# Locating a target maximum atomic spin moment within crystals of space group P6_3/mmc

Target: maximum atomic spin moment of 1.51 μB, tolerance 0.10 μB. Candidates: 13 crystals of space group P6_3/mmc. Method: PBEsol. Program: the unnamed code. Calculations are made one candidate at a time.

The candidates and their density of states near the Fermi level, as obtained in earlier calculations:

```
candidate  DOS within 0.2 eV of the Fermi level (states/eV per atom)
Co3Mo                                                            0.8
MnPtGe                                                           0.6
Mn3Si                                                            1.4
MnCoGe                                                           0.8
LiTi2                                                            1.5
MgTi2                                                            1.8
MnRuGe                                                           0.6
InNi3                                                            1.1
TiAg3                                                            1.1
MnGaPt                                                           0.6
AlNi3                                                            1.0
MnCoSn                                                           0.8
Co                                                               0.9
```

Selection rule, valid for crystals of space group P6_3/mmc: a higher density of states near the Fermi level mostly indicates a smaller maximum atomic spin moment, according to earlier results. For MnGaPt, the first crystal calculated, the maximum atomic spin moment comes out as 3.27 μB. The value is too high. InNi3, with its higher density of states near the Fermi level of 1.1 states/eV per atom, is calculated next and yields 0.18 μB. The two most recent results, on a straight line, reach the target at a density of states near the Fermi level of approximately 0.9 states/eV per atom. Calculated next: Co (0.9 states/eV per atom), with 1.66 μB. Above target. Selecting a higher density of states near the Fermi level: AlNi3, density of states near the Fermi level 1.0 states/eV per atom, result 0.18 μB. The search ends here without a candidate. According to the rule that guided it and the values computed so far, the wanted crystal would have a density of states near the Fermi level from 0.9 states/eV per atom to 1.0 states/eV per atom, and none of the candidates not yet computed lies in that interval. Of the crystals computed, Co came closest, at 1.66 μB.